We want the biaxial strain in the (0001) plane at which GaN (wurtzite) has a mean nearest-neighbour distance of 1.945 Å, give or take 0.001 Å. To find it we run CHGNet 0.3.0+D3(BJ) calculations with the chgnet package. We're limited here, because the only settings available for a run are -2.25, -1.5, -0.75 and 0 %.

First we try 0 %. That gives 1.953 Å. The value so far is too high, and since stretching a crystal usually moves its atoms apart, the next setting to try is −1.5 %, which gives 1.938 Å.

A straight line through the last two runs reaches the target at about −0.80 %. The nearest setting we can use is −0.75 %, and it gives 1.945 Å. This lands close enough to 1.945 Å, so we are done after three runs.